GaBAsN (P-6m2): reaching a target lattice parameter c by varying the share of Ga replaced by Al

Search for GaBAsN (P-6m2): at what share of Ga replaced by Al is the lattice parameter c equal to 6.3985 Å, within 0.0040 Å? Each run is a PBEsol+D3(BJ) calculation in GPAW. Runs are available only at 0, 33.3, 66.7 and 100 %.

The search starts at 0 %. The result is 6.4825 Å. First run: extreme setting, value too high. Remaining settings lie on one side. Run at 33.3 % gives 6.4474 Å. By a straight line through the last two results, the target lies near 80 %. So the next run is at 66.7 %. It gives 6.4193 Å. The last two runs, joined by a straight line, point to about 91 %. The closest available setting is 100 %, which gives 6.3975 Å. This meets the target of 6.3985 Å. No further runs.